Goal: find the strain along [100] under uniaxial stress at which the uniaxial stress of Ga2In2AsN3 (Pm) reaches 0.8 GPa, within 0.2 GPa. Calculations with GFN1-xTB in tblite answer this. Calculations are available at -1.5, -0.75, +0.75 and +1.5 % and at no other settings.

At +1.5 % the result is 1.5 GPa. More stretching needs more tensile stress. With the current value too high, that points to +0.75 %, which gives 0.7 GPa. The search ends with this run, as the result lies within the tolerance.